The question here is which of 14 crystals of space group Cc has a band gap of 1.023 eV, to within 0.100 eV. I calculated the band gap of the candidates one after another with r2SCAN+rVV10, using VASP 6.6.1. The crystal structures were relaxed beforehand with PBE. The table below gives the known mean atomic mass of every candidate.

```json
[
  {"candidate": "YMg2VO6", "mean atomic mass (u)": 28.45},
  {"candidate": "YMg2NbO6", "mean atomic mass (u)": 32.64},
  {"candidate": "NaHgAsS3", "mean atomic mass (u)": 65.78},
  {"candidate": "ScAlO3", "mean atomic mass (u)": 23.99},
  {"candidate": "Mg2ScVO6", "mean atomic mass (u)": 24.05},
  {"candidate": "ScIn2N3", "mean atomic mass (u)": 52.77},
  {"candidate": "SnCO4", "mean atomic mass (u)": 32.45},
  {"candidate": "AlGaO3", "mean atomic mass (u)": 28.94},
  {"candidate": "AgHgAsS3", "mean atomic mass (u)": 79.93},
  {"candidate": "GeSnO4", "mean atomic mass (u)": 42.56},
  {"candidate": "YAlO3", "mean atomic mass (u)": 32.78},
  {"candidate": "AlGaSe3", "mean atomic mass (u)": 66.72},
  {"candidate": "AlGaS3", "mean atomic mass (u)": 38.58},
  {"candidate": "InHgAsS3", "mean atomic mass (u)": 81.09}
]
```

For crystals of space group Cc, previous results indicate that the band gap is mostly smaller when the mean atomic mass is higher. This guided my selection.

My first calculation was for GeSnO4, giving 3.135 eV. That is too high. Moving to a higher mean atomic mass, I calculated InHgAsS3, whose mean atomic mass is 81.09 u, and found 1.000 eV. The crystal thus meets the criterion, and the search was complete after two runs.